### Finding the share of Mg replaced by Cd at which KMgF3 (cubic perovskite) reaches a target volume per atom

For KMgF3 (cubic perovskite), we look for the share of Mg replaced by Cd that gives a volume per atom of 14.0 Å³ within 0.2 Å³. Each run is a calculation with r2SCAN in GPAW. Each run must use one of the following settings: 0, 33.3, 66.7 and 100 %.

Starting at 0 %, the value comes out as 12.7 Å³. An extreme setting was tried first. Its result falls short of the target, which leaves settings on one side only. Next: 33.3 %, with 13.9 Å³. The result falls within the tolerance, and the search stops after two runs.